To find the pressure at which NaS (P-62m) has a volume per atom of 22.5 Å³, within 0.1 Å³, a series of PBE calculations was run in VASP. Runs can be performed at 0, 0.5, 1 and 2 GPa, and at no settings in between.

The search begins at 0 GPa, with a result of 22.9 Å³. At this point the result is too high. It is known that pressure lowers the volume per atom. This points the search toward 0.5 GPa, where the value is 22.5 Å³. Since this falls within the tolerance, the search is finished.